Among 16 crystals that contain niobium, we are looking for one with a Debye temperature of 415 K, within 10 K. We compute the Debye temperature for one crystal after another, using PET-OMat-S in UPET. From earlier calculations, we already know the volume per atom of each candidate:

```
candidate   structure  volume per atom (Å³)
NbCo        CsCl type                 14.79
TaNbWMo3         Cmm2                 16.59
Nb4CrN5          C2/m                 10.63
NbAlRhRu         P4mm                 14.88
Nb4CrCN4          R3m                 10.71
Nb3Al           Pm-3n                 17.71
Nb3GeN           Cmcm                 14.81
Ti2Nb4C3        P-3m1                 13.97
Hf3NbSi8         C222                 15.82
TiNbRu2        P4/mmm                 15.32
Nb3AsP2          Imm2                 16.73
HfNbO4           Cmmm                 12.56
Ta3Nb3C2N4         C2                 11.85
NbW7C8          Fm-3m                 10.60
Ta3NbMo4       P4/mmm                 16.87
TaNb2MoAs8         Pm                 18.17
```

Earlier results for crystals that contain niobium show that those with a larger volume per atom mostly have a lower Debye temperature, and we use this to guide the choice.

Our first choice is HfNbO4, and we get 478 K.

Too high. Ti2Nb4C3, whose volume per atom is 13.97 Å³, is larger in volume per atom and gives 422 K.

This is the crystal we were looking for, so the search ends here.